The aim here is to find the biaxial strain in the (100) plane at which Mg2SiSnN4 (I-4) has a mean nearest-neighbour distance of 1.8888 Å, give or take 0.0008 Å. Each run uses PET-OMat-S in UPET. Runs can be done only at -1.5, -0.75, 0, +0.75 and +1.5 %, and at no other settings.

The search opens with a run at 0 %. The result is 1.8982 Å. So far the result is too high, and stretching a crystal usually moves its atoms apart. That points to -0.75 %, and the run there gives 1.8935 Å. Using a straight line through the two latest runs, the estimate is about -1.50 %. The nearest setting available is -1.5 %. Result: 1.8890 Å. Close enough to 1.8888 Å, so no further runs are needed.